We look for a crystal with a band gap of 1.36 eV, give or take 0.04 eV, among 8 crystals that contain lead. The calculations use LDA+U in GPAW and are done for one candidate at a time. These calculations start from structures that had already been relaxed with r2SCAN. We already know the mean atomic mass of all candidates:

| candidate | structure | mean atomic mass (u) |
|---|---|---|
| TaPb2BiO6 | Pmm2 | 90.03 |
| TaFePb2O6 | P4/mmm | 74.72 |
| Cu2PbO2 | I4_1/amd | 73.26 |
| CeCuPbO4 | I4mm | 67.84 |
| Cu2PbO3 | Cmmm | 63.71 |
| Sr2CrPbO6 | Fm-3m | 53.04 |
| TaFePb2O6 | Pmm2 | 74.72 |
| Pd2PbO3 | Cmmm | 78.01 |

We can be guided by a trend seen before in crystals that contain lead: those with a higher mean atomic mass mostly have a larger band gap.

1. Starting with Sr2CrPbO6, we find a band gap of 0.00 eV.
2. This is too low, so we turn to a crystal with a higher mean atomic mass: Pd2PbO3, with 78.01 u. It gives 0.00 eV.
3. Too low. We therefore choose TaPb2BiO6, whose mean atomic mass is higher (90.03 u), and find 1.33 eV.

This is the crystal we were looking for, so the search ends after three runs.